Which of 12 films that contain yttrium has an ionisation energy of 3.966 eV, within 0.100 eV? The ionisation energy is calculated with PBEsol in Quantum ESPRESSO 7.5, one candidate at a time.

The table below collects the band gap for every candidate, as found in earlier calculations.

```
candidate        crystal structure    film  band gap (eV)
YScAlN3(11-20)                P3m1   9.5 Å           0.91
Y2ScAlN4(11-20)                R3m   4.9 Å           0.35
Y3AlN4(11-20)                 R-3m   8.3 Å           0.52
La2YCu3O6(110)                C2/m   7.2 Å           2.33
Y2HfSiO7(010)                   Cm   4.6 Å           3.24
YTaO4(010)                    P2/c  10.8 Å           4.13
LaYSc2O6(010)                   Cm   6.9 Å           2.76
LaY3O6(010)                     Cm   5.5 Å           2.49
Y2O3(0001)                    R-3c   7.5 Å           2.85
YN(001)                  rock salt   7.3 Å           0.23
YScO3(100)                    C2/m  11.6 Å           3.70
YSc4N5(100)                   C2/m  13.9 Å           0.25
```

The choice is guided by a trend seen earlier for films that contain yttrium. Those with a larger band gap mostly show a higher ionisation energy. Candidate 1 is Y2HfSiO7(010). The calculation gives 4.827 eV. That is above the target, so the next candidate has a smaller band gap: La2YCu3O6(110), at 2.33 eV. It gives 4.018 eV. Since this lies within the tolerance, the search ends with this crystal.